Choice of the biaxial strain in the (001) plane for a wanted density in W3Si5Ge (Imm2)

The density of W3Si5Ge (Imm2) is to be brought to 10.22 g/cm³, within 0.03 g/cm³. The required biaxial strain in the (001) plane is found by runs with PET-MAD-S 1.6, done in UPET 0.3.1. Available settings: -1.6, -0.8, 0, +0.8 and +1.6 %. No other settings can be run.

The starting point is 0 %. There, 10.36 g/cm³ is found. +0.8 % is chosen next. The reason is that the current value is too high and stretching a crystal usually lowers its density. The run at +0.8 % gives 10.23 g/cm³. This is within the tolerance, and the search ends.